## A search among crystals that contain aluminium for a target formation energy

The question considered here is which of 8 crystals that contain aluminium reaches a formation energy of −0.37 eV/atom to within 0.03 eV/atom. Calculations in GPAW with PBEsol address it, candidate by candidate. The following table lists the mean nearest-neighbour distance of the candidates, taken from earlier calculations.

<table>
<tr><th>candidate</th><th>structure</th><th>mean nearest-neighbour distance (Å)</th></tr>
<tr><td>Al2Ga2Sb3As</td><td>P3m1</td><td>2.5790</td></tr>
<tr><td>TiTaAlC</td><td>P-3m1</td><td>2.3120</td></tr>
<tr><td>AlCuSe2</td><td>Pmn2_1</td><td>2.3598</td></tr>
<tr><td>Al4SbAs2P</td><td>Pm</td><td>2.4477</td></tr>
<tr><td>Al2InAs3</td><td>C222</td><td>2.4906</td></tr>
<tr><td>Li2AlInSe4</td><td>I-4</td><td>2.4584</td></tr>
<tr><td>Li3Al2GaO6</td><td>P31m</td><td>1.8011</td></tr>
<tr><td>TiAl2Cu</td><td>P3m1</td><td>2.6639</td></tr>
</table>

Earlier results for crystals that contain aluminium show that those with a larger mean nearest-neighbour distance mostly also have a higher formation energy. This tendency guides the choice of candidates here.

As the first candidate, Li3Al2GaO6 is calculated, yielding a formation energy of −2.25 eV/atom. To raise the result, a candidate with a larger mean nearest-neighbour distance is selected, namely Al2InAs3 (2.4906 Å). It yields −0.35 eV/atom. With this result, the crystal sought has been found, the target of −0.37 eV/atom having been met after two runs.